The aim is to find, among 11 crystals that contain potassium, one with an effective electron mass of 0.103 mₑ within 0.020 mₑ. Candidates are calculated one after the other with r2SCAN in the unnamed plane-wave code.

Values of the minimum direct gap for all candidates were available from earlier calculations and are collected below.

```
candidate  structure  minimum direct gap (eV)
K2PbO3          Cmcm                      1.7
RbKSn2O3        R-3m                      1.4
K3NaTe2O8      P-3m1                      3.3
K2ScBO4        F-43m                      3.6
K2TaSbO6       Fm-3m                      3.4
KNa2AgO2        I4mm                      2.6
KTi2BiO6       Fm-3m                      2.2
KMgBi         P4/nmm                      1.0
K2TeCl6        Fm-3m                      3.0
K2SiF6         Fm-3m                      8.6
K3Li3Bi2       P-6m2                      0.6
```

The choice is guided by earlier results for crystals that contain potassium, in which a larger minimum direct gap mostly coincides with a larger effective electron mass. Starting with KTi2BiO6, the result is 0.308 mₑ. This is too high, so a crystal with a smaller minimum direct gap is next: KMgBi, with a minimum direct gap of 1.0 eV. It gives 0.098 mₑ. With a result inside the tolerance, this is the crystal sought, found after two runs.